This search looks among 13 crystals of space group F-43m for one whose mean nearest-neighbour distance equals 2.212 Å, within 0.050 Å. Candidates are calculated one after the other with PBE in CP2K. For all candidates, the mean atomic mass is available before the search begins. The values are as follows.

```json
[
  {"candidate": "KLaHfTiO6", "mean atomic mass (u)": 50.04},
  {"candidate": "Mg2AuGe", "mean atomic mass (u)": 79.55},
  {"candidate": "Al4GaHgSe8", "mean atomic mass (u)": 72.14},
  {"candidate": "BaSrHfTiO6", "mean atomic mass (u)": 54.73},
  {"candidate": "TiTaCuRu", "mean atomic mass (u)": 98.36},
  {"candidate": "CaLiSn2", "mean atomic mass (u)": 71.11},
  {"candidate": "GaAlSb2", "mean atomic mass (u)": 85.06},
  {"candidate": "BaSrZrPbO6", "mean atomic mass (u)": 61.94},
  {"candidate": "BaSrTiSnO6", "mean atomic mass (u)": 48.75},
  {"candidate": "TiCO4", "mean atomic mass (u)": 20.65},
  {"candidate": "HfSiO4", "mean atomic mass (u)": 45.10},
  {"candidate": "LiGaCdPt", "mean atomic mass (u)": 96.04},
  {"candidate": "Li4MnF7", "mean atomic mass (u)": 17.97}
]
```

Previous results for crystals of space group F-43m point to a common trend, in which candidates with a higher mean atomic mass mostly have a larger mean nearest-neighbour distance. This trend is used to pick the next candidate. The first calculation is for Mg2AuGe. Its mean nearest-neighbour distance comes out as 2.919 Å. The last result exceeds the target, so HfSiO4 is calculated next, with a lower mean atomic mass of 45.10 u. It gives 1.681 Å. From the last two points, a straight line predicts a mean atomic mass of roughly 59.88 u. The nearest remaining crystal is BaSrZrPbO6, with 61.94 u. It yields 2.287 Å. The last two results, joined by a straight line, meet the target at a mean atomic mass of about 59.86 u. Of the remaining crystals, BaSrHfTiO6 (54.73 u) is closest. It gives 2.182 Å. This crystal is the one that was looked for, so the search ends here.